The goal is an ionisation energy of 7.69 eV, with a tolerance of 0.10 eV, among 10 films that contain nitrogen. We work through them one by one with HSE06@PBE calculations in GPAW 26.7.0. Just so it's clear, the relaxation of the structures was done earlier, with r2SCAN. Each candidate's band gap is already known from earlier calculations, and the table shows them.

\begin{tabular}{lrrr}
\hline
candidate & crystal structure & film & band gap (eV) \\
\hline
Ca2BrN(11-20) & R-3m & 5.5 Å & 1.42 \\
YGaIn2N4(010) & Cm & 7.1 Å & 1.87 \\
CsCSN(100) & Pnma & 4.0 Å & 5.18 \\
GaBN2(11-20) & P3m1 & 5.7 Å & 3.12 \\
CaLiN(010) & Pnma & 5.4 Å & 1.49 \\
NaCNO(11-20) & R3m & 3.5 Å & 6.22 \\
AlN(10-10) & wurtzite & 8.1 Å & 3.84 \\
NaNO2(110) & Imm2 & 15.2 Å & 4.36 \\
GaB2N3(100) & Imm2 & 6.8 Å & 3.37 \\
KCSN(010) & Pbcm & 16.4 Å & 5.34 \\
\hline
\end{tabular}

Among films that contain nitrogen, a larger band gap has mostly gone with a higher ionisation energy in earlier results, so we can use the band gap as a guide.

So we try YGaIn2N4(010) first, and the ionisation energy is 5.24 eV. Too low. We go to a larger band gap and take CsCSN(100), whose band gap is 5.18 eV. That gives 6.57 eV. Since that's too low, we look for a larger band gap. For NaCNO(11-20) the band gap is 6.22 eV, and the result is 7.63 eV. The result for NaCNO(11-20) is 7.63 eV, which meets the target after three runs altogether.